Finding the share of Te replaced by S at which Ga2TeSe (single layer) attains a chosen mean nearest-neighbour distance

I sought the share of Te replaced by S at which the mean nearest-neighbour distance of Ga2TeSe (single layer) reaches 2.4193 Å within 0.0050 Å, using PBEsol calculations in the unnamed code. Calculations can be carried out only at the following settings: 0, 33.3, 66.7 and 100 %.

I began at 100 % and obtained 2.3944 Å. My first run, at an end of the range of settings, fell short of the target. With every remaining setting on one side of it, I continued with 66.7 % and obtained 2.4186 Å. With this value inside the tolerance, I stopped the search after two runs in total.